This page tracks a search through 10 crystals that contain boron for a degree of spin polarisation near the Fermi level of 9 % within 2 %, with each candidate calculated separately in FLEUR at the LDA (VWN) level. Structure relaxation was done separately with PBEsol before the calculations shown here. Below, each candidate is shown with its mean atomic mass, known beforehand.

| candidate | structure | mean atomic mass (u) |
|---|---|---|
| Mn2GeB | Pmn2_1 | 48.3 |
| FeCoB | Fmmm | 41.9 |
| CrB2 | P6/mmm | 24.5 |
| MnB | Pnma | 32.9 |
| Fe2MoB4 | Immm | 35.8 |
| FeNiB | Fmmm | 41.8 |
| Mn2GaB | Pmn2_1 | 47.6 |
| FeB | Pnma | 33.3 |
| GdCo3B2 | P6/mmm | 59.3 |
| FeNiB | Ima2 | 41.8 |

The choice is guided by a pattern seen in earlier results for crystals that contain boron: a higher mean atomic mass mostly comes with a lower degree of spin polarisation near the Fermi level. The first candidate is GdCo3B2, and its degree of spin polarisation near the Fermi level comes out as 2 %. Below target. The next choice is Mn2GeB, with a lower mean atomic mass of 48.3 u. Its result is 8 %. With this result the search is complete, as this crystal is the one we set out to find.